Among 9 crystals that contain calcium, we look for an effective electron mass of 0.162 mₑ, give or take 0.010 mₑ. The candidates are calculated one after another using vdW-DF-cx in SIESTA. The table below lists the band gap for every candidate, taken from earlier calculations.

```
candidate      structure  band gap (eV)
Ca2MgS3               Cc          3.586
Ca2Zn5O7             R3m          1.194
CaSn3O4               Cm          1.077
CaSiF6             Fm-3m          7.417
SrCaHf2O6         P4/mmm          3.650
CaH12Br2O6          P321          4.366
Ca3ZnO4             Pmm2          1.966
SrCaSn2O6         P4/mmm          0.877
CaMgGe      half-Heusler          0.907
```

For crystals that contain calcium, earlier results suggest a simple guide: a larger band gap usually comes with a larger effective electron mass.

First up is Ca2MgS3. Its effective electron mass is 0.341 mₑ. That is too high, so the next candidate should have a smaller band gap: Ca2Zn5O7, with 1.194 eV. It gives 0.234 mₑ. Too high. We move to SrCaSn2O6, whose band gap is smaller at 0.877 eV, and get 0.166 mₑ. This is close enough, so the search ends with this crystal after three runs.